Screening of crystals of three elements for a target minimum direct gap

This section describes a search among 12 crystals of three elements for a minimum direct gap of 1.9 eV (tolerance 0.1 eV). Candidates were calculated sequentially with LDA in CP2K. All calculations used structures that had been relaxed beforehand with PBE. The candidates and their known mean atomic mass are as follows.

```
candidate  structure  mean atomic mass (u)
Ga2AsP        Pmc2_1                  61.3
ZrGeTe4       Cmc2_1                 112.4
Ga3NO3          R-3m                  38.7
Al2AsP           R3m                  40.0
Al5GaN6          R32                  24.1
GaSbO4        P3_121                  42.6
TiZnO3           R-3                  32.2
YIn3N4          C2/m                  61.2
YIn2N3         P-3m1                  60.1
TiSnO3           R-3                  42.9
Al3InP4         P3m1                  40.0
AlGaO3           R-3                  28.9
```

Among crystals of three elements, a higher mean atomic mass has in earlier results mostly gone with a smaller minimum direct gap. The selection of candidates was guided accordingly. The first calculation, for YIn3N4, yields a minimum direct gap of 0.7 eV. Being below the target, this result points to a lower mean atomic mass. TiZnO3, with 32.2 u, was therefore calculated next and gives 3.0 eV. The last two results, connected by a straight line, point to a mean atomic mass of around 46.1 u. Of those remaining, TiSnO3 lies nearest at 42.9 u and yields 1.9 eV. The search thus ends with this crystal, whose value agrees with the target of 1.9 eV within the tolerance.